I search for the biaxial strain in the (0001) plane that gives Al3In3As2N4 (P3m1) an in-plane stress of −1.64 GPa (tolerance 0.30 GPa), calculating with PBEsol in VASP 6.6.1. I can only run the calculations at -1.5, -0.75, +0.75 and +1.5 %.

I start at −1.5 %, which gives −2.98 GPa. The last result is too low, and more stretching needs more tensile stress. I therefore chose +0.75 % as the next setting. Result: 1.36 GPa. Drawing a straight line through the last two results, I expect the target near −0.81 %. I run the closest setting, −0.75 %, and get −1.45 GPa. This is close enough to −1.64 GPa, and the search ends.